The search covers 13 films with (001) faces. Its aim is a net spin moment per atom of 1.230 μB, within 0.060 μB. Each step is one calculation with r2SCAN in VASP 6.6.1. These calculations start from structures relaxed with PBE. Earlier calculations provide the density of states near the Fermi level for all candidates. The table gives them.

```
candidate	crystal structure	film	DOS within 0.2 eV of the Fermi level (states/eV per atom)
CoSe2(001)	Pa-3	11.7 Å	0.244
SrMnPbO4(001)	–	12 Å, Pb at the surface	0.088
MnP(001)	Pnma	8.8 Å	0.594
VO2(001)	P4_2/mnm	5.7 Å	0.391
Mn3CrB4(001)	–	8 Å, Cr at the surface	0.486
FeB(001)	Cmcm	10.3 Å	0.546
Co5Ru(001)	P2/m	6.2 Å	1.034
Mn2As(001)	P4/nmm	6.3 Å	0.555
Cs2Mo(001)	Pnma	12.6 Å	0.677
Fe4B3(001)	C2/c	7.5 Å	0.465
Sr2CrO4(001)	I4/mmm	12.7 Å	0.470
Ni3Pd2(001)	C2/m	10.9 Å	1.056
Co3Ir2(001)	Immm	12.9 Å	1.125
```

The choice of candidate follows a rule for films with (001) faces. In earlier results, a higher density of states near the Fermi level mostly came with a larger net spin moment per atom.

First, Cs2Mo(001) is calculated. It gives 1.956 μB. This is above the target. The next candidate should have a lower density of states near the Fermi level. The choice is VO2(001) (0.391 states/eV per atom), which gives 0.333 μB. If the last two results are joined by a straight line, the target corresponds to a density of states near the Fermi level of roughly 0.549 states/eV per atom. Among those not yet calculated, FeB(001) (0.546 states/eV per atom) is nearest, and the result is 0.953 μB. The last two results, joined by a straight line, suggest a density of states near the Fermi level of about 0.615 states/eV per atom. Among those left, MnP(001) (0.594 states/eV per atom) is closest, and it gives 1.221 μB. This result meets the target of 1.230 μB. The search ends with this crystal.